Here the pressure is varied until the density of Rb2KNb3O9 (P3m1) comes to 5.087 g/cm³, allowing 0.020 g/cm³ either way. Each run is a PET-OMat-S+D3(BJ) calculation in UPET. Of all the settings one might want, only 0, 3, 6 and 12 GPa can actually be computed.

I started at 6 GPa, which gives 5.356 g/cm³. So far the result is too high, and because pressure raises the density, the search moves to 3 GPa. That run gives 5.237 g/cm³. A straight line through the last two runs reaches the target at about -0.8 GPa. The nearest available setting is 0 GPa, which gives 5.095 g/cm³. That is within tolerance of the target, so the search stops here.